The volume per atom of MgH2O2 (P-3m1) depends on the pressure. We look for the setting that gives 7.2 Å³, within 0.1 Å³. Each run uses PBE+D3(BJ) in SIESTA 5.4.2. We can run the calculation only at 0, 1.5, 3 and 6 GPa.

We start at 0 GPa. The result is 7.8 Å³. Physics points the way here: pressure lowers the volume per atom. With the value too high, we pick 3 GPa. The result is 7.5 Å³. A straight line through the last two runs reaches the target at about 6.0 GPa. The nearest available setting is 6 GPa. It gives 7.2 Å³. The result is within the tolerance, so no further run is needed.